The aim is to find the biaxial strain in the (0001) plane at which Pb2Bi2Se5 (P-3m1) has a band gap of 0.809 eV to within 0.005 eV, using HSE06@PBE in GPAW. Relaxation of the structures had been done with rev-vdW-DF2 ahead of these runs. The settings open to us are limited to -2, -1, 0, +1 and +2 %.

The first run, at 0 %, gives 0.787 eV.
Too low, but a single run gives no direction, so we added a run at -2 %. It gives 0.831 eV.
A straight line through the last two runs reaches the target at about -1.0 %. The nearest available setting is -1 %, which gives 0.811 eV.
That meets the tolerance, and the search finishes after three runs.